## Volume per atom across crystals that contain oxygen: looking for a match

I want to find which of 8 crystals that contain oxygen has a volume per atom of 16.076 Å³, within 0.200 Å³. I calculate the volume per atom for one candidate at a time with PBE in VASP 6.6.1. For each candidate I already have the mean atomic mass:

```
candidate,structure,mean atomic mass (u)
Y2AlInO6,R3,42
HfNbO4,P4/mmm,56
Ba6Na2BiSbO12,R-3,63
ScMnBi2O6,R3,61
CdPbO2,P4/mmm,88
Li2ZnO2,P2_1/c,22
Mg3ZnO4,P-43m,25
Co2Ni3O5,R-3m,37
```

I go by a trend among crystals that contain oxygen: a higher mean atomic mass usually comes with a larger volume per atom. First run: ScMnBi2O6, with a volume per atom of 13.368 Å³. That is too low, so next is a crystal with a higher mean atomic mass: CdPbO2, at 88 u. It gives 16.042 Å³. Good enough: this crystal meets the target, and it took two runs.